**Locating the wanted minimum direct gap among crystals that contain aluminium**

Which of 8 crystals that contain aluminium has a minimum direct gap of 0.9 eV, within 0.1 eV? Candidates are calculated one at a time with r2SCAN in the unnamed plane-wave code. From earlier calculations, the candidates have the following values of mean nearest-neighbour distance:

| candidate | structure | mean nearest-neighbour distance (Å) |
|---|---|---|
| Y6AlInN8 | C2/m | 2.34 |
| AlGa2In3As6 | P3m1 | 2.52 |
| Y2ScAlN4 | Cm | 2.14 |
| Sc7AlN8 | Fmm2 | 2.07 |
| YAl2Ga3N6 | P3m1 | 1.95 |
| YAlGa2N4 | R3m | 2.15 |
| AlPSe2S2 | C2 | 2.15 |
| AlGa4Sb5 | R3m | 2.66 |

Among crystals that contain aluminium, earlier results show that a larger mean nearest-neighbour distance mostly goes with a smaller minimum direct gap. This guides the choice of candidates. The first candidate is AlPSe2S2, with a minimum direct gap of 2.1 eV. The result lies above the target, so the search moves to a larger mean nearest-neighbour distance. AlGa2In3As6, at 2.52 Å, gives 0.4 eV. The last two results give a linear estimate of about 2.41 Å for the mean nearest-neighbour distance, so Y6AlInN8, at 2.34 Å, is next. It gives 1.3 eV. The search ended without a match. Based on the results so far and the search rule, the wanted crystal should have a mean nearest-neighbour distance between 2.34 Å and 2.52 Å, but no untried candidate falls in that range. The closest result was that of Y6AlInN8, at 1.3 eV.